Using GPAW 26.7.0 with RPBE, I looked for the strain along [111] under uniaxial stress at which the uniaxial stress of TiW (CsCl type) came to −3.2 GPa, allowing a deviation of 0.3 GPa. Only the settings -2.4, -1.2, +1.2 and +2.4 % were available for runs, so I could not check anything in between.

My first run was at +2.4 %. It gave 3.6 GPa. Since more stretching needs more tensile stress and the current value was too high, the next run went to +1.2 %. That run gave 1.8 GPa.

The last two runs, joined by a straight line, pointed to about −2.1 %. The closest setting I could use was −2.4 %, and it gave −3.2 GPa. The result was within the tolerance, which ended the search after three runs.